## Searching crystals that contain phosphorus for a target effective hole mass

Which of 15 crystals that contain phosphorus has an effective hole mass of 0.241 mₑ, within 0.050 mₑ? Candidates are calculated one at a time with GLLB-SC using GPAW 26.7.0. The crystal structures were relaxed with r2SCAN before these calculations.

Previously calculated values of the minimum direct gap are shown below. Each row is one candidate.

```
candidate,minimum direct gap (eV)
Ga2InP3 (P3m1),1.81
AlPO4 (I-4),10.38
B6P (R-3m),3.82
Ga8Sb2As3P3 (Pm),0.46
SrMg2AsP (P3m1),3.41
SrPH (R3m),3.01
Ga3As2P (Cc),1.61
BaCaMg4P4 (P2/m),2.66
AlP (wurtzite),3.93
B2SbP (R3m),1.75
AlGa3P4 (P3m1),2.49
Li2AsPS6 (Cm),3.09
B3AsP2 (Cmc2_1),1.83
B3P2N (Cmc2_1),1.37
Ga2AsP (Cm),1.87
```

Among crystals that contain phosphorus, a larger minimum direct gap usually goes with a larger effective hole mass. The search uses this to pick the next candidate.

Candidate one is AlPO4. Its calculated effective hole mass is 3.626 mₑ. The value exceeds the target. The search moves to a smaller minimum direct gap. Ga3As2P has 1.61 eV and gives 0.159 mₑ. This lies below the target. Next is Ga2InP3, whose minimum direct gap is larger, at 1.81 eV. Its result is 0.245 mₑ. This crystal is the one that was searched for.